Here is the search for a longitudinal speed of sound of 5.89 km/s, within 0.08 km/s, among 10 crystals that contain phosphorus. The longitudinal speed of sound was calculated for one candidate at a time, with PET-OMAD-S in UPET. Here are the volumes per atom of the candidates, as known from previous calculations:

| candidate | structure | volume per atom (Å³) |
|---|---|---|
| Al2InAs2P | I-4m2 | 23.624 |
| AlGaIn4P6 | Cm | 23.592 |
| Na2InCuP2 | P-4m2 | 19.538 |
| Al5SbAs2P2 | R3m | 22.954 |
| NbAsP | C2/m | 16.617 |
| Ga4Sb3P | Amm2 | 26.227 |
| Al3InP4 | I-42m | 21.553 |
| MgGeAsP | I2_12_12_1 | 23.207 |
| Al2InAs2P | P3m1 | 23.704 |
| TaWMoP3 | P-6 | 14.567 |

Past results for crystals that contain phosphorus show the volume per atom and longitudinal speed of sound moving in opposite directions for the most part, with a larger volume per atom generally meaning a lower longitudinal speed of sound. That shaped the order of the search.

The search began with Ga4Sb3P, giving 4.16 km/s. Being below the target, this pointed towards a smaller volume per atom, so I took Na2InCuP2 next, with a volume per atom of 19.538 Å³, and got 4.25 km/s. Too low, so I moved to a crystal with a smaller volume per atom, namely TaWMoP3 (14.567 Å³), which gave 5.93 km/s. So this is the crystal in question, and the search ended after three runs.